At what biaxial strain in the (001) plane does Sc5InN6 (P2/m) reach a minimum direct gap of 0.34 eV, to within 0.01 eV? Calculations with WC in SIESTA 5.4.2 can settle this. The crystal structures were relaxed beforehand with PBEsol, not with the method used for these values. You can't pick an arbitrary value here. Runs are possible only at 0, +0.8, +1.6 and +2.4 %.

Starting at 0 %, the run gives 0.43 eV. Too high on the first try, and that try was already at one end of the range. So the remaining candidates all lie on one side, and the next run uses +1.6 %, giving 0.37 eV.

Drawing a straight line through the last two points puts the target near +2.40 %. The closest setting I can use is +2.4 %, and it gives 0.34 eV. The result is within the tolerance around the target, which ends the search after three runs.